### Screening crystals of space group R-3 that contain oxygen by elastic constant C33

Among 10 crystals of space group R-3 that contain oxygen, the aim was to find one whose elastic constant C33 is 197.2 GPa, give or take 5.0 GPa. Each candidate was calculated in turn with SevenNet-l3i5, using SevenNet. The candidates' mean nearest-neighbour distances, from calculations done earlier, are set out in this table:

| candidate | mean nearest-neighbour distance (Å) |
|---|---|
| Li2NbAsO6 | 1.904 |
| Sc3GaO6 | 2.049 |
| Al3GaO6 | 1.878 |
| Li2NbSbO6 | 2.006 |
| Ca2LaRuO6 | 2.105 |
| GaIn3O6 | 2.084 |
| CaSc2SnO6 | 2.099 |
| Li2NbBiO6 | 1.999 |
| Lu3AlO6 | 2.023 |
| ZnIn2SnO6 | 2.114 |

Earlier results for crystals of space group R-3 that contain oxygen show that those with a larger mean nearest-neighbour distance mostly have a lower elastic constant C33, and I used that to guide the choice.

The first candidate was GaIn3O6, with an elastic constant C33 of 154.2 GPa.

The value falls short, which calls for a smaller mean nearest-neighbour distance. Lu3AlO6, with 2.023 Å, gave 221.1 GPa.

A straight line through the last two results puts the target at a mean nearest-neighbour distance of about 2.045 Å. Of those left, Sc3GaO6 comes nearest with 2.049 Å, and it gave 198.3 GPa.

This crystal fits the target, so no further candidates needed checking.